Question: which of 14 crystals that contain scandium has a volume per atom of 17.33 Å³, within 0.50 Å³? The volume per atom is calculated for one candidate at a time with PBE in VASP. Already available for all candidates is the mean atomic mass, shown below.

| candidate | structure | mean atomic mass (u) |
|---|---|---|
| ScAlO3 | R3m | 24 |
| LaSc2BO6 | R32 | 34 |
| ScAuSn | half-Heusler | 120 |
| RbScCdN2 | P-4m2 | 54 |
| Lu2ScAlO6 | P4/mmm | 52 |
| Sc2Zr2GaIn | P-6m2 | 76 |
| Y3Sc2In3N8 | Pm | 51 |
| Sc2HfCoGe3 | Pnma | 78 |
| YScIn2N4 | I4/mmm | 52 |
| Sc3CoB4 | Immm | 30 |
| Sr2ScSbO6 | I4/m | 44 |
| YSc6AlN8 | C2/m | 31 |
| Sc2TiFe2Ge3 | Cmcm | 58 |
| La3ScAg4 | Im-3m | 112 |

Among crystals that contain scandium, a higher mean atomic mass has mostly gone with a larger volume per atom in earlier results, and the search uses this as a guide. Starting with ScAuSn gives a volume per atom of 23.01 Å³. With the result too high, the search moves to Sc2HfCoGe3, whose mean atomic mass is 78 u, a lower value. It yields 17.42 Å³. The crystal meets the requirement, so no further candidates are checked. Total: two runs.